### Searching crystals that contain tantalum for a target density

Which of these 12 crystals that contain tantalum has a density of 8.919 g/cm³, within 0.200 g/cm³? I calculated the density with r2SCAN in VASP 6.6.1, one candidate at a time.

This table gives the mean atomic mass of each candidate, known before the search.

| candidate | mean atomic mass (u) |
|---|---|
| Ta2V3Si (P6_3/mmc) | 90.5 |
| Zr2TaMoC4 (C2/m) | 63.4 |
| Ta3NbC4 (P-6m2) | 85.5 |
| TaNbO4 (Pmmm) | 56.3 |
| Ta2Nb2CN3 (P4/mmm) | 75.2 |
| TiTaMoC3 (P3m1) | 60.1 |
| SrTa2SnO6 (P4/mmm) | 66.4 |
| TaRuS4 (P2_1/c) | 68.4 |
| TaNbSiC (Pmm2) | 78.5 |
| KTaO3 (R-3) | 53.6 |
| Ba2TaAsO6 (Fm-3m) | 62.7 |
| HfTaNb2N4 (P4mm) | 75.2 |

I chose the next candidate using a trend from earlier results for crystals that contain tantalum: where the mean atomic mass is higher, the density is mostly higher as well. First candidate: Ta2V3Si, with 10.290 g/cm³. That is too high, so next is a crystal with a lower mean atomic mass: TaNbSiC, with 78.5 u. It gives 8.924 g/cm³. This crystal is the match, and the search is finished after two runs.